Looking through crystals that contain chlorine for a target value of effective electron mass

Target: an effective electron mass of 0.317 mₑ, within 0.009 mₑ, for one of 14 crystals that contain chlorine. Calculations are done one at a time with WC in FLEUR. The crystal structures were relaxed beforehand with PBEsol.

The table below gives the band gap of the candidates as found in earlier calculations.

| candidate | band gap (eV) |
|---|---|
| Cs4ZnCl6 (Im-3m) | 4.037 |
| KCl (rock salt) | 5.218 |
| K4IBr2Cl (I4/mmm) | 3.854 |
| Tl2SnCl6 (Fm-3m) | 2.272 |
| CsNaPb2Cl6 (P4/mmm) | 1.870 |
| Cu4ICl3 (P-43m) | 0.581 |
| Ca2AsCl (R-3m) | 1.227 |
| Ba2AsCl (R-3m) | 0.983 |
| CsKInAgCl6 (F-43m) | 0.768 |
| KPbCl3 (cubic perovskite) | 1.834 |
| Cs2BrCl (R-3m) | 4.622 |
| Li4NCl (R-3m) | 1.703 |
| Li4AsCl (R-3m) | 0.338 |
| Li3ICl2 (I4/mmm) | 4.433 |

Choice of candidate uses a trend from earlier results: among crystals that contain chlorine, those with a larger band gap mostly have a larger effective electron mass.

Starting with Ca2AsCl (R-3m), the effective electron mass comes out at 0.444 mₑ. The result is above target. Next comes Li4AsCl, whose band gap is smaller at 0.338 eV, and it gives 0.213 mₑ. A straight line through the last two results puts the target at a band gap of about 0.738 eV. Nearest among those left is CsKInAgCl6 (0.768 eV), which gives 0.260 mₑ. By a straight-line estimate the target lies at a band gap of about 1.289 eV. Next is Ba2AsCl (0.983 eV), the closest left: 0.435 mₑ. After four runs, still no crystal found. Target: 0.317 mₑ. Going by the results and the search rule, the band gap of the wanted crystal should lie between 0.768 eV and 0.983 eV. None of the remaining candidates lies there. The nearest result was that of CsKInAgCl6, 0.260 mₑ.